## Which of the crystals of space group Pmmm had the Debye temperature we wanted

The search ran over 12 crystals of space group Pmmm, looking for a Debye temperature of 261.5 K within 10.0 K. Candidates were calculated one after another with PBE in VASP 6.6.1. The table below gave the mean nearest-neighbour distance for every candidate, taken from earlier calculations.

```
candidate   mean nearest-neighbour distance (Å)
ZnNi2Re                                  2.5558
Ti2AlCu                                  2.6583
NiAg2Pd                                  2.7444
ZrVSi2                                   2.6528
Ni2AuIr                                  2.5769
BaSrTiSnO6                               2.1711
MnCoPd2                                  2.6726
ZrGeO4                                   1.9908
HfVSi2                                   2.6337
NaLi3H4                                  2.0527
TiVSi2                                   2.5533
Hf2SiSnO8                                1.9817
```

Among crystals of space group Pmmm, earlier results showed a larger mean nearest-neighbour distance mostly going with a lower Debye temperature, and that guided which candidate we picked. The search began with NaLi3H4, at 848.3 K. To bring the value down, the next pick had a larger mean nearest-neighbour distance. It was MnCoPd2, whose mean nearest-neighbour distance was 2.6726 Å, and the result was 367.8 K. That was too high, so the next crystal had a larger mean nearest-neighbour distance. It was NiAg2Pd, with 2.7444 Å, and it gave 257.6 K. So this crystal was the one, and the search ended.